I search for the share of Ge replaced by Si that brings the band gap of GeO2 (Pbcn) to 6.89 eV ± 0.20 eV, calculating with r2SCAN in GPAW 26.7.0. Available settings: 0, 25, 50, 75 and 100 %. Calculations at other settings are not possible.

The first run, at 50 %, gives 4.15 eV.

The value falls short of the target. With only one run I cannot tell which way to go, so I try 75 %, which gives 5.13 eV.

The last step went the right way but not far enough, so I go on to 100 %. It gives 6.83 eV.

That is within the tolerance, so the search ends here.

Table of runs, in order of execution:

\begin{tabular}{lr}
\hline
share replaced (\%) & band gap (eV) \\
\hline
50 & 4.15 \\
75 & 5.13 \\
100 & 6.83 \\
\hline
\end{tabular}